## Finding the biaxial strain in the (001) plane that gives TiTaAl8Co2 (Imm2) a wanted mean nearest-neighbour distance

We determine the biaxial strain in the (001) plane for which the mean nearest-neighbour distance of TiTaAl8Co2 (Imm2) equals 2.5925 Å within 0.0020 Å, and we do so by running PBEsol calculations in VASP. For this question, the available settings are 0, +1, +2 and +3 %, and we cannot compute any values in between.

At 0 %, our first run yields 2.5727 Å. So far the result is too low. We know that stretching a crystal usually moves its atoms apart. This points to +2 %, which yields 2.6099 Å. A straight line through the last two runs reaches the target at about +1.1 %. The nearest available setting is +1 %, which gives 2.5914 Å. Since the value is within the tolerance, the search ends.